# Search among single layers that contain selenium for a target minimum direct gap

This search determines which of 8 single layers that contain selenium reaches a minimum direct gap of 0.6 eV within 0.1 eV. The minimum direct gap is obtained with PBE+rVV10L in VASP, for one candidate per run.

For each candidate, the mean nearest-neighbour distance from earlier calculations is as follows.

| candidate | mean nearest-neighbour distance (Å) |
|---|---|
| InSbTe2Se | 2.95 |
| ZrSe2 | 2.70 |
| Sn2SeS | 2.68 |
| MoSe2 | 2.54 |
| BiSbTe2Se | 3.03 |
| SnSeS | 2.65 |
| WSe2 | 2.54 |
| TiSe2 | 2.58 |

Among single layers that contain selenium, a larger mean nearest-neighbour distance has mostly gone with a smaller minimum direct gap in earlier results. The next candidate is chosen on this basis.

Run 1, Sn2SeS: 1.0 eV. Since the value exceeds the target, the search moves to a larger mean nearest-neighbour distance. InSbTe2Se, at 2.95 Å, gives 0.6 eV. This crystal is the one sought, and the search ends.